Li2O (antifluorite): finding the share of O replaced by S that gives the wanted volume per atom

At what share of O replaced by S does the volume per atom of Li2O (antifluorite) reach 9.87 Å³, within 0.40 Å³? We answer this with PBEsol calculations in VASP. Pick from 0, 25, 50, 75 and 100 %. Those are the only settings we can run.

We start at 75 %. The result is 13.17 Å³. That is too high. One run does not tell us which way to go, so we try a second setting, 100 %. It gives 15.06 Å³.

A straight line through the last two points meets the target at roughly 31 %. So we try 25 % next. The result is 9.74 Å³. Good, that is within the tolerance. No more runs are needed.